AlIn2SbAs2 (P3m1): biaxial strain in the (0001) plane required for a given density

For AlIn2SbAs2 (P3m1), which biaxial strain in the (0001) plane gives a density of 5.27 g/cm³ within 0.01 g/cm³? Calculations with PBEsol in VASP 6.6.1 decide. Runs can be made only at -2.4, -1.6, -0.8 and 0 %.

First result, at 0 %, is 5.15 g/cm³. The value is too low. Given that stretching a crystal usually lowers its density, the appropriate next setting is -0.8 %. The run with -0.8 % gives 5.21 g/cm³. The linear estimate is about -1.60 %, and the nearest setting available is -1.6 %. It gives 5.27 g/cm³. The result lies within the tolerance around the target 5.27 g/cm³. The search stops after three runs.